Which of 11 crystals with the Heusler structure that contain indium had a Fermi velocity of 4.580 ×10⁵ m/s, within 0.300 ×10⁵ m/s? The Fermi velocity was calculated for one candidate at a time with PBE in VASP. The table below shows the volume per atom for every candidate, taken from earlier calculations.

```
candidate  volume per atom (Å³)
LaInAg2                  23.816
LiIn2Ir                  17.464
LuYIn2                   26.011
MnInNi2                  13.922
Sr2NdIn                  37.917
SmLuIn2                  27.459
Sr2LaIn                  38.246
ScInAg2                  19.672
LuInAu2                  20.834
Li2LuIn                  19.423
YInCu2                   18.434
```

Earlier results for crystals with the Heusler structure that contain indium showed that those with a larger volume per atom mostly had a lower Fermi velocity, and this guided the choice.

The search began with LuInAu2, which gave 9.008 ×10⁵ m/s.

With the result too high, the next pick was Sr2NdIn, whose volume per atom was larger at 37.917 Å³. It gave 1.060 ×10⁵ m/s.

According to a linear estimate, the target corresponded to a volume per atom of about 30.351 Å³. The best match left was SmLuIn2, at 27.459 Å³, giving 1.319 ×10⁵ m/s.

Too low, and the search moved to a smaller volume per atom, choosing LaInAg2 (23.816 Å³), which gave 6.189 ×10⁵ m/s.

Fitting a straight line to the two latest results gave a volume per atom of about 25.020 Å³. The nearest remaining candidate, LuYIn2 with 26.011 Å³, yielded 4.428 ×10⁵ m/s.

The match was close enough to 4.580 ×10⁵ m/s, and the search among the crystals ended with this one.